A target bulk modulus among crystals that contain sodium

This search goes through 14 crystals that contain sodium to find a bulk modulus of 162.84 GPa, within 5.00 GPa. One candidate is calculated at a time, using MACE-MPA-0 in MACE 0.3.16. The table below gives the formation energy of every candidate, taken from earlier calculations.

```
candidate,formation energy (eV/atom)
NaLiMn4S8 (F-43m),-0.71
NaLi3Nb4N8 (R-3m),-0.85
NaCdAgSiS4 (I-4),-0.67
K3NaTe2O6 (P-3),-1.64
NaLaZrTiO6 (P2/m),-3.19
NaTaO2 (P6_3/mmc),-2.24
Na2Li2Ta3NbO12 (R3),-2.77
NaLaSO (P4/nmm),-2.36
NaGa6Pd (P4/mmm),-0.28
Na2SeO (P31m),-1.06
Na3Cu5O4 (Cm),-0.86
Na3Bi2PS6 (P-3m1),-0.60
NaHfCu3Se4 (P-43m),-0.71
Na2HgSiO4 (C222_1),-1.94
```

For crystals that contain sodium, earlier results show that the bulk modulus is mostly lower where the formation energy is higher. This helps in choosing which candidate to try.

The first candidate is NaLiMn4S8. Its bulk modulus comes out as 55.65 GPa. Since the value is too low, Na2Li2Ta3NbO12 is chosen next for its lower formation energy, -2.77 eV/atom. It gives 101.07 GPa. Too low. The search moves to a lower formation energy and takes NaLaZrTiO6 (-3.19 eV/atom). Its result is 159.70 GPa. This crystal is the one that was looked for, and the search ends after three runs.